Using r2SCAN+rVV10 in the unnamed code, we calculate the volume per atom of 12 crystals of space group R-3 one after the other until one reaches 26.10 Å³ within 0.80 Å³. For every candidate the mean atomic mass is already known. The table gives it.

```
candidate  mean atomic mass (u)
SiSbTe3                  106.53
LiNbO3                    29.57
MnGeTe3                  102.07
ZnSnO3                    46.42
Si                        28.09
ZnSiO3                    28.29
Ba2TaBiO6                 76.06
TaNbAg2O6                 58.56
ZnGeO3                    37.20
AgBiP2Se6                 85.26
ZnPbO3                    64.12
TaNbH2O6                  37.19
```

Earlier results for crystals of space group R-3 show that those with a higher mean atomic mass mostly have a larger volume per atom. This guides the choice of candidates.

A first calculation, for ZnSnO3, returns 11.29 Å³. This result is too low, so we turn to a crystal with a higher mean atomic mass: MnGeTe3, whose mean atomic mass is 102.07 u. It gives 28.42 Å³. The last two results, joined by a straight line, point to a mean atomic mass of about 94.53 u. Of the candidates left, AgBiP2Se6 (85.26 u) comes closest, and its calculation returns 25.66 Å³. The search ends with AgBiP2Se6, whose value of 25.66 Å³ matches the target.